# Finding a target maximum zone-centre phonon frequency without LO shift among crystals that contain gold

This search goes through 12 crystals that contain gold to find one with a maximum zone-centre phonon frequency without LO shift of 125.5 cm⁻¹ within 10.0 cm⁻¹. Candidates are calculated one by one using PBEsol in Quantum ESPRESSO.

Before starting, here is the mean atomic mass of every candidate, taken as known.

\begin{tabular}{lr}
\hline
candidate & mean atomic mass (u) \\
\hline
Sr2AuP (Heusler) & 100.80 \\
BeAu (CsCl type) & 102.99 \\
Ba2AuP (Heusler) & 125.65 \\
Au4SO (P-43m) & 139.32 \\
YAuPb (half-Heusler) & 164.36 \\
Li3Au (Fm-3m) & 54.45 \\
HfGaAu2 (Heusler) & 160.54 \\
Mg2AuN (R3m) & 64.90 \\
Al2CuAu (P2/m) & 78.62 \\
NaAu2 (cubic Laves) & 138.98 \\
NaAuS (P6\_3/mmc) & 84.01 \\
TiAlAu2 (Heusler) & 117.20 \\
\hline
\end{tabular}

Earlier results for crystals that contain gold show that those with a higher mean atomic mass mostly have a lower maximum zone-centre phonon frequency without LO shift. We use this to guide the choice. The search begins with Li3Au. Its maximum zone-centre phonon frequency without LO shift is 377.0 cm⁻¹. Since the result is too high, the next candidate should have a higher mean atomic mass. We take Ba2AuP (125.65 u) and get 145.3 cm⁻¹. The last two results give a linear estimate of about 131.73 u for the mean atomic mass. Of the crystals still left, NaAu2 is closest at 138.98 u. Its result is 208.6 cm⁻¹. The result for NaAu2 breaks the rule of thumb, a reminder that the mean atomic mass is not the only factor. The search continues. To bring the result down, we choose HfGaAu2, whose mean atomic mass of 160.54 u is higher. Its result is 120.9 cm⁻¹. This is the one we were looking for, found after four runs.